# Notes on share of Na replaced by K and the target mean nearest-neighbour distance of Na3P (P6_3/mmc)

Goal for Na3P (P6_3/mmc): find the share of Na replaced by K that gives a mean nearest-neighbour distance of 2.861 Å, to within 0.006 Å. Runs are done in VASP 6.6.1 at the PBEsol level. Runs can be done only at 0, 16.7, 66.7, 83.3 and 100 %.

At 83.3 % the result is 3.144 Å. The value is above the target. To learn the direction, 100 % is tried next and gives 3.269 Å. A straight line through the last two runs reaches the target at about 45 %. The nearest available setting is 66.7 %, which gives 3.026 Å. Moving further in the same direction, to 16.7 %, gives 2.880 Å. Continuing past the last setting, 0 % is tried and yields 2.865 Å. Close enough to 2.861 Å. Stopped after five runs.